We have 16 crystals that contain magnesium and want one whose density is 4.9 g/cm³, give or take 0.1 g/cm³. The density is calculated with SIESTA at the PBE+D3 level, one crystal at a time. Before we start, here is the mean atomic mass of each candidate, which is known in advance.

```
candidate      structure  mean atomic mass (u)
SrMg2CO             P3m1                    33
MgZn2PbTe4         P-4m2                   109
Rb2CaMgF6          Fm-3m                    35
CaMgGe      half-Heusler                    46
MgSnP2             I-42d                    51
MgCd2Te3           I-4m2                   105
Mg2CdHg2S5         I-4m2                    72
Mg2SiO4           spinel                    20
Mg2SiO4             Pnma                    20
MgZnHgTe3           P3m1                   112
Mg4As2BrCl          P2/m                    45
MgZnSiGeO6            R3                    29
Mg8TeSeS6             Pm                    37
CaMgF4            Pmn2_1                    23
MgZnCd2Te4        P222_1                   103
MgO            rock salt                    20
```

A helpful pattern from earlier results on crystals that contain magnesium is that a higher mean atomic mass usually comes with a higher density. We follow it when choosing.

The search starts with MgSnP2, for which we obtain 3.4 g/cm³. Since the value is too low, we look for a higher mean atomic mass. MgZnCd2Te4 has 103 u, and its result is 5.2 g/cm³. Since the value is too high, we look for a lower mean atomic mass. Mg2CdHg2S5 has 72 u, and its result is 4.9 g/cm³. This is within the tolerance, so this crystal is the one we were looking for.